We seek the pressure at which the mean nearest-neighbour distance of MgO (rock salt) reaches 2.1143 Å within 0.0010 Å, using calculations with rigid-ion Morse in LAMMPS. Calculations are available only at 0, 1.5, 3 and 6 GPa.

Starting at 0 GPa, the result is 2.1201 Å.

As pressure usually brings the atoms closer together and the result so far is too high, the search moves to 1.5 GPa, giving 2.1140 Å. This is within tolerance of the target, and the search ends.